### Search among films that contain arsenic for a set ionisation energy

Which of these 9 films that contain arsenic has an ionisation energy of 4.5 eV, within 0.1 eV? We calculate the ionisation energy one candidate at a time, using PBEsol in VASP 6.6.1.

Earlier calculations give the mean nearest-neighbour distance of each candidate:

<table>
<tr><th>candidate</th><th>crystal structure</th><th>film</th><th>mean nearest-neighbour distance (Å)</th></tr>
<tr><td>AlGa4Sb2As3(11-20)</td><td>R3m</td><td>6.2 Å</td><td>2.508</td></tr>
<tr><td>Cd2As2O7(110)</td><td>C2/m</td><td>10.9 Å</td><td>1.803</td></tr>
<tr><td>BiAs(11-20)</td><td>R3m</td><td>12.6 Å</td><td>2.783</td></tr>
<tr><td>AlGa4As4P(100)</td><td>Imm2</td><td>8.0 Å</td><td>2.397</td></tr>
<tr><td>MgSiAs2(110)</td><td>I-42d</td><td>4.2 Å</td><td>2.345</td></tr>
<tr><td>ZnSiSbAs(11-20)</td><td>R3m</td><td>4.1 Å</td><td>2.368</td></tr>
<tr><td>GaInAsN(11-20)</td><td>P3m1</td><td>5.6 Å</td><td>2.073</td></tr>
<tr><td>Al5As2P3(110)</td><td>–</td><td>10 Å, As at the surface</td><td>2.361</td></tr>
<tr><td>Al2B3As5(11-20)</td><td>R3m</td><td>5.4 Å</td><td>2.075</td></tr>
</table>

Earlier results on films that contain arsenic are used here. In that group, the ionisation energy is mostly lower where the mean nearest-neighbour distance is larger.

First candidate: AlGa4As4P(100). Its ionisation energy is 5.1 eV. Too high. We choose AlGa4Sb2As3(11-20), with a larger mean nearest-neighbour distance of 2.508 Å. It gives 4.9 eV. Linear estimate from the last two results: mean nearest-neighbour distance near 2.730 Å. Closest remaining candidate: BiAs(11-20), at 2.783 Å. Result: 4.5 eV. This crystal fits the target 4.5 eV. The search ends here, after three runs.